Which of these 10 crystals of two elements has a maximum zone-centre phonon frequency without LO shift of 387.76 cm⁻¹, to within 70.00 cm⁻¹? We find out by calculating candidates one after another with PBEsol in VASP. Here is the mean nearest-neighbour distance of each candidate, taken from earlier calculations:

| candidate | mean nearest-neighbour distance (Å) |
|---|---|
| GaP (R-3m) | 2.29 |
| BaF2 (fluorite) | 2.68 |
| Pt3Si2 (P-3m1) | 2.46 |
| SrC2 (P-1) | 1.76 |
| BeH2 (P3_121) | 1.43 |
| LuBi (rock salt) | 3.06 |
| W5Mo3 (R32) | 2.59 |
| AgI (rock salt) | 2.99 |
| AgSn (WC type) | 2.96 |
| Mg3Sb2 (P-3m1) | 2.88 |

Earlier results for crystals of two elements show that a larger mean nearest-neighbour distance mostly goes with a lower maximum zone-centre phonon frequency without LO shift. We use that to guide the choice.

Our first run is on SrC2, which gives 1859.15 cm⁻¹. The result is above target, so a larger mean nearest-neighbour distance is called for. Mg3Sb2 has 2.88 Å and comes out at 245.96 cm⁻¹. A straight line through the last two results puts the target at a mean nearest-neighbour distance of about 2.78 Å. Of the crystals left, BaF2 comes nearest, at 2.68 Å, and it gives 245.62 cm⁻¹. The result for BaF2 moved away from the target, against the rule of thumb, so mean nearest-neighbour distance is clearly not the whole story. We carry on. We fell short, so the next pick has a smaller mean nearest-neighbour distance. That is Pt3Si2, with 2.46 Å, giving 340.72 cm⁻¹. This crystal fits the requirement, which wraps up the search after four runs.